Finding the pressure at which InP (zinc blende) reaches a set lattice parameter a

Sought is the pressure that brings the lattice parameter a of InP (zinc blende) to 5.826 Å, to within 0.007 Å, as calculated with Vashishta in LAMMPS. Results can be obtained for 0, 1.5, 3 and 6 GPa, and for no other settings.

A first calculation at 0 GPa yields 5.868 Å. Known from physics: pressure usually shortens the lattice parameters. With the current value too high, the search moves to 3 GPa and obtains 5.796 Å.

Next comes 1.5 GPa, the available setting nearest to 1.8 GPa, where a straight line through the last two runs reaches the target. It gives 5.830 Å. Here the result meets the target of 5.826 Å within the tolerance, and the search is finished.